### Adjusting share of As replaced by P to reach a specified lattice parameter c in GaAlAs2 (Cm)

The aim is to find the share of As replaced by P at which GaAlAs2 (Cm) has a lattice parameter c of 6.82 Å, within 0.01 Å. Each run is an r2SCAN calculation in the unnamed plane-wave code. Calculations are limited to 0, 33.3, 50, 83.3 and 100 %.

Starting at 0 % gives 6.95 Å. The value from the first run, taken at a range limit, exceeds the target. The search continues on the one open side with 33.3 %, which gives 6.86 Å. A linear estimate from the last two runs puts the target near 48 %. The next run is at 50 %, the closest setting available, and gives 6.82 Å. That meets the target of 6.82 Å. Search complete.